Which of 9 crystals of two elements reaches an electronic permittivity of 2.267, within 0.100? Candidates are calculated one after another with PBE+D3(BJ) in Quantum ESPRESSO 7.5. Earlier calculations provide the following band gaps for the candidates.

```
candidate           band gap (eV)
NaI (rock salt)              3.78
BaI2 (Pnma)                  3.29
BiBr3 (P-31m)                2.59
CsBr (rock salt)             4.40
CdBr2 (P6_3mc)               2.81
KCl (rock salt)              5.27
CaF2 (fluorite)              7.27
CdI2 (P6_3mc)                2.15
MgTe (zinc blende)           2.53
```

Earlier results for crystals of two elements mostly pair a larger band gap with a lower electronic permittivity. The next candidate is chosen on that basis.

Starting with CdBr2, the calculated electronic permittivity is 4.198.

KCl follows, chosen for its larger band gap of 5.27 eV. Result: 2.347.

That meets the target within the tolerance. This crystal is the one sought, and the search ends here.